This section determines the pressure at which Ca2ZrTiO6 (P4/mmm) has a volume per atom of 12.47 Å³, within 0.03 Å³, using rigid-ion Morse in LAMMPS. At present, runs can be set up at 0, 2, 4 and 8 GPa only.

A first run at 0 GPa results in 12.72 Å³.

Because pressure lowers the volume per atom, a value that is too high calls for a move toward 4 GPa. The run there gives 12.46 Å³. That is close enough to 12.47 Å³, so the search stops after two runs.